### Searching crystals that contain iron for a chosen net spin moment per atom

Here are 14 crystals that contain iron. We want one whose net spin moment per atom comes to 1.3 μB, within 0.1 μB. Candidates are calculated one after another with PBE in VASP. Each candidate's density of states near the Fermi level is already known from past calculations. The table gathers them in one place.

\begin{tabular}{lr}
\hline
candidate & DOS within 0.2 eV of the Fermi level (states/eV per atom) \\
\hline
Fe3Co7 (P3m1) & 1.102 \\
SrFeCO2 (P4/mmm) & 0.354 \\
FeCoNiPd (P4mm) & 0.942 \\
FePtB2 (Amm2) & 0.393 \\
GaFe2Co (P4/mmm) & 0.749 \\
Fe5Ni (P-3m1) & 1.053 \\
SrHfFe2O6 (P4/mmm) & 0.534 \\
Fe3Co2 (P4/mmm) & 0.566 \\
Fe4CoPt3 (I4/mmm) & 0.832 \\
Fe2CoPt (Pmmm) & 1.067 \\
Ga2Fe3Co3Ni2 (P4mm) & 0.761 \\
Mn2CdFe4Pb (R-3m) & 1.215 \\
La2VFeO6 (P4/mmm) & 0.430 \\
MnFe2CoNi2 (P2/m) & 0.702 \\
\hline
\end{tabular}

Past calculations on crystals that contain iron point to a trend. A higher density of states near the Fermi level mostly comes with a larger net spin moment per atom. This guides the choice of candidates.

First up is Fe3Co7, with a result of 1.8 μB.

This is above the target. A candidate with a lower density of states near the Fermi level should help, and FeCoNiPd has one, at 0.942 states/eV per atom. Its result is 1.4 μB.

It lies within the tolerance, so this is the crystal that was sought. The search took two runs.